Finding the strain along [111] under uniaxial stress that gives Li2Te (antifluorite) a chosen volume per atom

For Li2Te (antifluorite) we are looking for the strain along [111] under uniaxial stress that gives a volume per atom of 23.29 Å³, with a tolerance of 0.03 Å³. The calculations use PBE in GPAW 26.7.0. Keep in mind that runs are possible only at -1.2, 0, +1.2 and +2.4 %, and at no other setting.

A first run at 0 % gives 23.12 Å³. The result is too low. It helps to recall that stretching a crystal usually gives it more volume. Following that, we try +1.2 %, which gives 23.29 Å³. This one is on target: +1.2 % gives 23.29 Å³. In all, we needed two runs.